Identifying a crystal with a given Debye temperature among crystals of three elements

Sequential EAM calculations in LAMMPS 22 Jul 2025 are used to identify, among 9 crystals of three elements, a crystal with a Debye temperature of 394.81 K within 7.00 K. Earlier calculations give the volume per atom of each candidate:

| candidate | structure | volume per atom (Å³) |
|---|---|---|
| Ni2PdPt | R-3m | 12.886 |
| AgAuPt | C2/c | 15.823 |
| Fe3Co3Ni2 | Pmmm | 11.267 |
| CoNi6Pd | P4/mmm | 11.487 |
| Co4Ni3Cu5 | Pmm2 | 11.430 |
| AgPtMo2 | Pmm2 | 16.679 |
| FeCo6Pt7 | C2/m | 12.869 |
| FeNi6Pd | P4/mmm | 11.543 |
| Fe3Ni4Pt | Pmmm | 11.325 |

Candidates are ordered using a trend found earlier for crystals of three elements, in which a larger volume per atom mostly goes with a lower Debye temperature.

1. The search starts with CoNi6Pd: 404.60 K.
2. Since the result is too high, the next candidate has a larger volume per atom. FeNi6Pd, with 11.543 Å³, gives 394.57 K.

This crystal is therefore identified as the one sought, and no further candidates are examined.